A series of HSE06 calculations with VASP was used to identify the pressure at which the band gap of GeO (Cmc2_1) comes to 2.511 eV, within 0.020 eV. These calculations were performed on structures relaxed earlier with rev-vdW-DF2. Calculations are available only at the following settings: 0, 1, 2 and 4 GPa.

At 0 GPa, the calculation gives 2.753 eV. Since the initial calculation was performed at the extreme setting and already exceeded the target, the search could continue in one direction only. The setting 2 GPa was examined next and yielded 2.501 eV. This lies within the tolerance of the target value, and the search therefore stops here. Interpolation between the calculated points places the exact value of 2.511 eV near 1.92 GPa.